Locating the biaxial strain in the (010) plane at which Cu2SiS3 (Cmc2_1) attains a required minimum direct gap

The aim here is to find the biaxial strain in the (010) plane for which Cu2SiS3 (Cmc2_1) has a minimum direct gap of 1.24 eV, to within 0.01 eV. Calculations were carried out with the unnamed plane-wave code at the PBEsol level. Runs are available at 0, +0.75, +1.5 and +2.25 % and at no other settings.

The initial setting of 0 % results in 1.44 eV. Since the first run was made at an extreme setting and the value obtained was too high, the remaining settings all lie on one side. Of these, +1.5 % is the next, and it gives 1.32 eV. From the last two runs, a linear estimate puts the target at approximately +2.50 %. At +2.25 %, the closest available setting, the value is 1.24 eV. With the target of 1.24 eV now matched within the tolerance, the search ends after three runs.